### The pressure at which Zr3HfO8 (P4/mmm) attains a specified change in volume per atom

This brief records a search for the pressure that brings the change in volume per atom of Zr3HfO8 (P4/mmm) to −2.178 %, to within 0.080 %, using r2SCAN as implemented in VASP 6.6.1. The admissible settings are limited to 1.5, 3, 4.5 and 6 GPa.

At 3 GPa, the initial calculation yields −1.111 %. The first value lies above the target. To determine which way to proceed, a second calculation is made at 1.5 GPa, giving −0.563 %. A linear estimate from the last two results places the target near 5.9 GPa. At 6 GPa, the closest setting available, the value is −2.161 %. With this result inside the tolerance, the search stops.